The aim is to find which of 11 films that contain gallium has an ionisation energy of 5.482 eV, within 0.070 eV. The ionisation energy is calculated for one candidate at a time with LDA in the unnamed code. For each candidate, the mean nearest-neighbour distance is already known from earlier calculations and is shown in the table.

| candidate | crystal structure | film | mean nearest-neighbour distance (Å) |
|---|---|---|---|
| Ga2SbP(110) | – | 9 Å, P at the surface | 2.43 |
| Al2Ga2As3P(11-20) | R3m | 5.9 Å | 2.38 |
| GaIn3Te4(100) | I-42m | 12.3 Å | 2.83 |
| Ga2BiAs(11-20) | R3m | 10.5 Å | 2.49 |
| GaAlP2(11-20) | P3m1 | 5.7 Å | 2.31 |
| Ga2SbAs(110) | – | 9 Å, As at the surface | 2.50 |
| Al2GaP3(11-20) | P3m1 | 3.8 Å | 2.27 |
| Ga2O3(001) | C2/m | 5.6 Å | 1.81 |
| Ga5AsP2N2(11-20) | R3m | 5.4 Å | 2.07 |
| AlGaBiAs(11-20) | R3m | 8.4 Å | 2.50 |
| InGaZnO4(11-20) | R3m | 6.6 Å | 1.91 |

For films that contain gallium, earlier results indicate that the ionisation energy is mostly lower when the mean nearest-neighbour distance is larger. This rule guided the next choice. For the first candidate, GaIn3Te4(100), the result is 4.825 eV. Since the value is too low, the next candidate should have a smaller mean nearest-neighbour distance. Ga2SbAs(110) (2.50 Å) is chosen and gives 4.905 eV. The value is under the target. Next is GaAlP2(11-20), whose mean nearest-neighbour distance is smaller, at 2.31 Å. The result is 5.890 eV. A straight line through the last two results puts the target at a mean nearest-neighbour distance of about 2.39 Å. Of the crystals left, Al2Ga2As3P(11-20) comes nearest, at 2.38 Å, and gives 5.453 eV. The result matches the target of 5.482 eV, so this is the crystal sought. The search took four runs.